# Finding the pressure at which CuBiH4 (Cmmm) reaches a target lattice parameter c

At what pressure is the lattice parameter c of CuBiH4 (Cmmm) 3.054 Å, to within 0.003 Å? We find out with PBE+D3(BJ) calculations in the unnamed plane-wave code. Runs are possible only at 0, 1, 2 and 4 GPa.

Starting at 0 GPa, the calculation returns 3.036 Å.

The first run uses the setting at one end of the range and gives a value that is too low. Only settings on one side remain, so 2 GPa comes next. It gives 3.053 Å.

With this result inside the tolerance, the search ends. It takes two runs in all.